### Identification of a crystal with a given elastic constant C11 from among crystals of space group P-6 that contain nitrogen

Using PET-OMat-S in UPET, the elastic constant C11 is calculated for one candidate after another, in order to find which of 9 crystals of space group P-6 that contain nitrogen reaches 332 GPa within 4 GPa.

The table below lists the mean nearest-neighbour distance of each candidate, as obtained in earlier calculations.

| candidate | mean nearest-neighbour distance (Å) |
|---|---|
| ZrMoN2 | 2.1099 |
| V3In3N8 | 1.8645 |
| NbMoN2 | 2.0664 |
| Ti3CrMo2N6 | 2.0134 |
| HfWN2 | 2.0775 |
| ZrCrN2 | 2.0119 |
| HfNbN2 | 2.1445 |
| HfMoN2 | 2.1012 |
| HfCrN2 | 2.0106 |

Among crystals of space group P-6 that contain nitrogen, a larger mean nearest-neighbour distance has in earlier results mostly gone with a higher elastic constant C11, and the search is guided accordingly.

For V3In3N8, the first candidate, the calculation gives 123 GPa.

The value is too low. Taking ZrCrN2 next, whose mean nearest-neighbour distance is 2.0119 Å and thus larger, gives 335 GPa.

The result matches the target of 332 GPa within the tolerance, so this crystal is the one looked for, found after two runs.